## Searching crystals that contain silicon for a given elastic constant C12

Question: which of 9 crystals that contain silicon has an elastic constant C12 of 57.0 GPa, within 4.0 GPa? The elastic constant C12 is calculated with PET-MAD-S 1.6 in UPET, one candidate at a time.

Each candidate's mean nearest-neighbour distance, as found in earlier calculations, is given in the table.

<table>
<tr><th>candidate</th><th>structure</th><th>mean nearest-neighbour distance (Å)</th></tr>
<tr><td>Hf2SiN4</td><td>I-42d</td><td>1.838</td></tr>
<tr><td>Si3Sn</td><td>P-4m2</td><td>2.440</td></tr>
<tr><td>NbSi4C5</td><td>P3m1</td><td>1.913</td></tr>
<tr><td>K2ZnSiSe4</td><td>I-4</td><td>2.562</td></tr>
<tr><td>Si7Sn</td><td>P-43m</td><td>2.402</td></tr>
<tr><td>W2SiGe</td><td>P-6m2</td><td>2.516</td></tr>
<tr><td>Ta2NbSiC4</td><td>P3m1</td><td>2.005</td></tr>
<tr><td>HfSiS</td><td>P4/nmm</td><td>2.595</td></tr>
<tr><td>Si7C</td><td>I-42m</td><td>2.093</td></tr>
</table>

Since earlier results for crystals that contain silicon mostly pair a larger mean nearest-neighbour distance with a lower elastic constant C12, the search is guided by the mean nearest-neighbour distance.

First candidate: NbSi4C5, with 101.4 GPa. Too high, so next a crystal with a larger mean nearest-neighbour distance: Si7C, at 2.093 Å. It gives 70.2 GPa. The value exceeds the target, so the choice moves to a larger mean nearest-neighbour distance. Si7Sn (2.402 Å) gives 55.7 GPa. After three runs, Si7Sn meets the target with 55.7 GPa.